## Minimum direct gap as a selection criterion for crystals that contain cadmium

Problem: from 10 crystals that contain cadmium, find a crystal with a minimum direct gap of 2.369 eV (tolerance 0.100 eV). The minimum direct gap is computed with HSE06@PBE in GPAW for one candidate at a time. All calculations used structures previously relaxed with r2SCAN. For all candidates the mean atomic mass is known in advance:

| candidate | structure | mean atomic mass (u) |
|---|---|---|
| CsCdCO3F | P-6m2 | 46 |
| Mg3CdSi2Ge2N8 | P1 | 31 |
| Cd4Te3S | Cm | 108 |
| Cd5Te3Se2 | Cm | 110 |
| RbCdCl3 | P6_3mc | 61 |
| Cd4SiSnO8 | P2/m | 52 |
| ZnCd2HgTe4 | Pm | 125 |
| CdHg5S6 | P1 | 109 |
| Mg3CdTe2S2 | Cmm2 | 63 |
| Cd2As3I | C2/c | 96 |

For crystals that contain cadmium, earlier results suggest that a higher mean atomic mass usually comes with a smaller minimum direct gap, so the choice follows that trend.

First, Cd4Te3S is calculated, with a minimum direct gap of 1.049 eV. Since the value falls short of the target, we turn to a crystal with a lower mean atomic mass, Mg3CdTe2S2 (63 u). Its result is 2.161 eV. From a linear estimate, the target corresponds to a mean atomic mass of roughly 55 u. We therefore calculate Cd4SiSnO8, whose mean atomic mass of 52 u is nearest to this, and obtain 2.264 eV. Joining the last two results by a straight line gives a mean atomic mass of about 41 u for the target. Among those left, CsCdCO3F is closest, at 46 u, and it gives 3.192 eV. In all, four runs were made, with 2.369 eV as the aim. The results and the guiding rule narrow the mean atomic mass of the wanted crystal to the range from 46 u to 52 u. No candidate still untried lies in this range, so the search closes without a match. The best result was Cd4SiSnO8's, at 2.264 eV.